## Identifying a crystal with a specified mean nearest-neighbour distance among crystals of space group P4/mmm

This section searches 13 crystals of space group P4/mmm for a mean nearest-neighbour distance of 2.467 Å, with a tolerance of 0.040 Å. The mean nearest-neighbour distance of each candidate is computed in turn with VASP at the r2SCAN level.

For all candidates the mean atomic mass is known in advance. The values are:

```json
[
  {"candidate": "CrSO6", "mean atomic mass (u)": 22.51},
  {"candidate": "NiPt2Sn", "mean atomic mass (u)": 141.89},
  {"candidate": "CaMg2BiN", "mean atomic mass (u)": 62.34},
  {"candidate": "Al4CoPtRh2", "mean atomic mass (u)": 70.97},
  {"candidate": "Zr3SiO8", "mean atomic mass (u)": 35.81},
  {"candidate": "BaSrZr2O6", "mean atomic mass (u)": 50.34},
  {"candidate": "CsCd4P3", "mean atomic mass (u)": 84.43},
  {"candidate": "TaRu3W4", "mean atomic mass (u)": 152.44},
  {"candidate": "Hf2AlInO6", "mean atomic mass (u)": 59.48},
  {"candidate": "NaLaSi2O6", "mean atomic mass (u)": 31.41},
  {"candidate": "Cs2AgSbI6", "mean atomic mass (u)": 125.69},
  {"candidate": "ScAlAs2", "mean atomic mass (u)": 55.45},
  {"candidate": "In6Pt", "mean atomic mass (u)": 126.29}
]
```

Earlier results for crystals of space group P4/mmm show that those with a higher mean atomic mass mostly have a larger mean nearest-neighbour distance. This was used to guide the choice. For the first candidate, Al4CoPtRh2, the result is 2.544 Å. Since the value is too high, the next candidate should have a lower mean atomic mass. CaMg2BiN (62.34 u) is chosen and gives 2.444 Å. The search ends here, as this crystal fits the target. In total, two runs were made.